Which of 15 crystals that contain selenium has a band gap of 4.16 eV, within 0.10 eV? The band gap is calculated for one candidate at a time with GLLB-SC in GPAW 26.7.0. The geometries come from an earlier relaxation with PBE. The mean atomic mass of each candidate is listed below. These values are already known.

| candidate | mean atomic mass (u) |
|---|---|
| Zn2Cd4Te3Se3 (Cm) | 100 |
| Zn2Hg2SeS3 (Pm) | 88 |
| Sb4Te5Se (Cm) | 120 |
| Hg2GeSe4 (I-4) | 113 |
| ZnSe (zinc blende) | 72 |
| K5NaSe3 (P-62m) | 51 |
| HfSe2 (I-42d) | 112 |
| HgCdSe2 (C2) | 118 |
| Cd2TeSe (P-4m2) | 108 |
| RuSe2 (Pa-3) | 86 |
| SnPSe3 (P2_1/c) | 77 |
| Ge4Se5S3 (C2) | 65 |
| HgSe (P3_221) | 140 |
| MgSnSe2 (R-3m) | 75 |
| FeTeSe (Pmn2_1) | 87 |

Earlier results for crystals that contain selenium show that a higher mean atomic mass mostly goes with a smaller band gap. This guides the choice among the candidates.

The search starts with RuSe2, whose band gap is 1.09 eV. The result is below the target, so a crystal with a lower mean atomic mass comes next. This is K5NaSe3, with 51 u. Its result is 4.21 eV. This crystal meets the target of 4.16 eV. The search stops here.